# SiPbP2 (P3m1): setting the lattice parameter a by pressure

At which pressure does the lattice parameter a of SiPbP2 (P3m1) reach 3.68 Å, within 0.01 Å? We answer this with PBE+D3(BJ) calculations in VASP. The calculations can be run at 0, 2, 4 and 8 GPa and at no other settings.

At 0 GPa, the calculation gives 3.72 Å. The current result is too high, and pressure usually shortens the lattice parameters. The search therefore moves to 4 GPa and obtains 3.62 Å. A straight line through the last two runs reaches the target at about 1.6 GPa. The nearest available setting is 2 GPa, which gives 3.68 Å. This is within tolerance: 2 GPa gives 3.68 Å against a target of 3.68 Å, after three runs.

For reference, the runs described above are listed here in order of execution.

| pressure (GPa) | a (Å) |
|---|---|
| 0 | 3.72 |
| 4 | 3.62 |
| 2 | 3.68 |